An electron affinity of 2.261 eV, within 0.050 eV, is sought among 11 films that contain nitrogen. Candidates are calculated one after another with PBE+D3 in SIESTA. The calculations used structures relaxed beforehand with PBEsol.

Earlier calculations give the band gap of each candidate. The table below lists them.

```
candidate       crystal structure                     film  band gap (eV)
MgGeN2(010)                Pna2_1                    6.6 Å          2.101
GaAlN2(100)                Pmn2_1                    9.4 Å          2.534
AlGaInN3(001)                P2_1                   14.7 Å          1.742
Ga4BN5(10-10)                   –   14 Å, B at the surface          1.972
AlGa4N5(10-10)                  –  14 Å, Al at the surface          1.813
ZnCdNCl(11-20)                R3m                    3.5 Å          1.762
Mg2SiSnN4(100)                I-4                    4.7 Å          0.898
InAlN2(11-20)                P3m1                    9.9 Å          1.141
Si2GeN4(010)               P2_1/m                    5.9 Å          1.643
ZnGeN2(11-20)                 R3m                    4.8 Å          0.616
MgSiN2(100)                Pna2_1                   13.2 Å          2.305
```

The search was guided by earlier results for films that contain nitrogen. In these, the electron affinity is mostly smaller where the band gap is larger.

The first candidate is ZnGeN2(11-20). Its electron affinity is 4.856 eV.

This is too high. A crystal with a larger band gap is next. This is MgSiN2(100), with a band gap of 2.305 eV. It gives 2.284 eV.

With 2.284 eV, MgSiN2(100) meets the target. The search ends here.